## Searching crystals of three elements for a target mean nearest-neighbour distance

The mean nearest-neighbour distance of 12 crystals of three elements is calculated one by one with PBE+D3(BJ) in VASP until one comes within 0.0500 Å of 2.3919 Å. The following table lists the candidates and their mean atomic masses, which are already known.

| candidate | structure | mean atomic mass (u) |
|---|---|---|
| In2BrN | R3m | 81 |
| MoTeS | P6_3mc | 85 |
| ZnCdSe2 | R3m | 84 |
| Ga3AlN4 | Pmm2 | 37 |
| GeSnP2 | R3m | 63 |
| NbSeS | P6_3mc | 68 |
| W2Te3Se | P-6m2 | 138 |
| MgZnI4 | P2/m | 100 |
| Cu2Au2O5 | P-3m1 | 67 |
| ZnHgCl4 | P-4m2 | 68 |
| LiH2N | Fddd | 6 |
| AlHO2 | Pmmn | 15 |

Earlier results for crystals of three elements show that those with a higher mean atomic mass mostly have a larger mean nearest-neighbour distance. This guides the choice of the next candidate. The search starts with Ga3AlN4, which gives a mean nearest-neighbour distance of 1.8281 Å. With the value too low, a candidate with a higher mean atomic mass follows. In2BrN, whose mean atomic mass is 81 u, gives 2.5440 Å. The result lies above the target. The next candidate therefore has a lower mean atomic mass: NbSeS, at 68 u, which gives 2.5069 Å. With the value too high, a candidate with a lower mean atomic mass follows. GeSnP2, whose mean atomic mass is 63 u, gives 2.3956 Å. The search ends here, as this crystal is the one that was looked for.